## Searching crystals that contain yttrium for a target volume per atom

We look among 12 crystals that contain yttrium for one with a volume per atom of 13.98 Å³, to within 0.40 Å³. Each candidate is calculated separately with MACE-MPA-0+D3(BJ) in MACE 0.3.16.

The candidates and their known mean atomic mass are listed below.

| candidate | structure | mean atomic mass (u) |
|---|---|---|
| YAlO3 | R3m | 33 |
| Ba2YTaO6 | Fm-3m | 64 |
| Y2ZrZnO6 | P2_1/c | 43 |
| YScAlN3 | P3m1 | 34 |
| Y2GaInN4 | R3m | 52 |
| Y2Cu2SeSO2 | Imma | 56 |
| Y3Sc2GaN6 | P2/m | 43 |
| YGa3O6 | R3 | 39 |
| YAlS3 | R32 | 42 |
| La2Y2Sc3AlO12 | P-4 | 40 |
| NaYSe2 | R-3m | 67 |
| Y3InN4 | C2/m | 55 |

In earlier results for crystals that contain yttrium, candidates with a higher mean atomic mass mostly showed a larger volume per atom. That trend guides the selection here. The calculation for Ba2YTaO6, our first candidate, returns 15.32 Å³. Since the value is too high, the next choice is Y2Cu2SeSO2, whose mean atomic mass of 56 u is lower. It yields 15.44 Å³. The rule of thumb failed for Y2Cu2SeSO2, whose result moved away from the target. Mean atomic mass is only part of the picture, and the search goes on. To bring the value down toward the target, we try a lower mean atomic mass. Y2GaInN4, at 52 u, gives 12.78 Å³. According to a straight line through the two most recent results, the target corresponds to a mean atomic mass of about 54 u. The candidate closest to this value is Y3InN4, with 55 u, and it produces 14.00 Å³. This crystal meets the target of 13.98 Å³ within the tolerance, so it is the one we were looking for, found after four runs.